**Biaxial strain in the (0001) plane required for a target minimum direct gap in Mg6TeSeS4 (P3)**

The aim is the biaxial strain in the (0001) plane at which Mg6TeSeS4 (P3) has a minimum direct gap of 3.91 eV, within 0.01 eV. Runs with mBJ in VASP are used to find it. The crystal structures were relaxed beforehand with PBEsol. The available settings are limited to -3.6, -2.4, -1.2 and 0 %.

The run at 0 % comes first and gives 4.07 eV. With the extreme setting, the first result was too high. The search therefore continued on the one remaining side with -1.2 %, which gave 4.04 eV.

Since the target was not yet reached, the search goes further to -3.6 %, which gives 3.91 eV. With 3.91 eV at -3.6 %, the target of 3.91 eV is met after three runs.